At which strain along [001] under uniaxial stress does Al4SbAs3 (P-43m) reach a transverse strain of 1.05 %, within 0.10 %? This is answered with PBE calculations in VASP 6.6.1. Only the settings -3, -1.5, +1.5 and +3 % are available for calculation.

Starting at +1.5 %, the result is −0.47 %. The last result was too low. The relevant physical fact is that a crystal that is stretched in one direction usually shrinks across it. Accordingly, −1.5 % was chosen next. This run gave 0.49 %. A linear estimate gives about −3.2 %. The nearest setting that can be used is −3 %. It gives 1.01 %. The deviation from 1.05 % is within the tolerance. In total, the search took three runs.